# Pressure and the Poisson's ratio of MgH2O2 (P-3m1)

At which pressure does the Poisson's ratio of MgH2O2 (P-3m1) come to 0.2221, within 0.0020? The question is addressed by calculations with PBE+D3(BJ), carried out in Quantum ESPRESSO. Because the runs were restricted to 0, 1.5, 3 and 6 GPa, intermediate settings are not considered here.

For the first run, at 0 GPa, the value obtained is 0.1989. Because the opening run at the extreme end of the range already produced a value below the target, the search could move in one direction only. At 3 GPa the result was 0.2218. With this value inside the tolerance, no further runs are needed.